# Looking through crystals of space group R3 for a given band gap

Among 14 crystals of space group R3, we want the one that reaches a band gap of 2.5 eV, within 0.1 eV. We compute the band gap with r2SCAN+D3(BJ) in VASP, one crystal after another. We know the formation energy of every candidate from earlier calculations. The table shows them.

| candidate | formation energy (eV/atom) |
|---|---|
| TiTaSnS6 | -1.086 |
| Hf3SeS5 | -1.840 |
| VSb2S6 | -0.419 |
| Pt3Te5Se | -0.431 |
| SnPbI6 | -0.775 |
| VP2S6 | -0.560 |
| SnBiPS6 | -0.273 |
| ZrHfTiS6 | -1.765 |
| ScAlCl6 | -2.143 |
| Zr3Te5Se | -1.142 |
| SbAsI6 | -0.556 |
| VS6N2 | 0.060 |
| TiSn2Se3S3 | -0.749 |
| Hf3Se5S | -1.620 |

For crystals of space group R3, earlier results tell us something useful: when the formation energy is higher, the band gap is mostly smaller. So we let the formation energy steer the search. We try VP2S6 first and find 0.0 eV. The result is below the target, so we go for a lower formation energy. With ScAlCl6, at -2.143 eV/atom, we get 4.2 eV. A straight line through the last two results aims at a formation energy near -1.502 eV/atom. So we run Hf3Se5S, whose formation energy of -1.620 eV/atom is the closest left, and get 0.9 eV. We take a linear estimate through the last two results: a formation energy of about -1.874 eV/atom. The best match left is Hf3SeS5, at -1.840 eV/atom, which gives 1.3 eV. The target is 2.5 eV, and the results plus the guiding rule place the wanted formation energy somewhere between -2.143 eV/atom and -1.840 eV/atom. When we check the candidates we have not run yet, none of them has a formation energy in that band. The search therefore ends here, with Hf3SeS5 closest at 1.3 eV.